We looked for a crystal with a density of 5.03 g/cm³, give or take 0.10 g/cm³, among 8 crystals of space group Fdd2. Candidates were calculated one by one with PBE in VASP.

The table below gives the known mean atomic mass of each candidate.

```
candidate  mean atomic mass (u)
NaF                       20.99
AlN                       20.49
Li2H                       4.96
Li3O                       9.20
LiP3                      24.97
Ti                        47.87
C                         12.01
CdS                       72.23
```

Earlier results for crystals of space group Fdd2 show that those with a higher mean atomic mass mostly have a higher density. This helps decide which candidate to try next.

First up is NaF. Its density comes out at 2.33 g/cm³. Too low. We move to a higher mean atomic mass and try CdS (72.23 u), which gives 5.08 g/cm³. This is the crystal the search was after, found after two runs.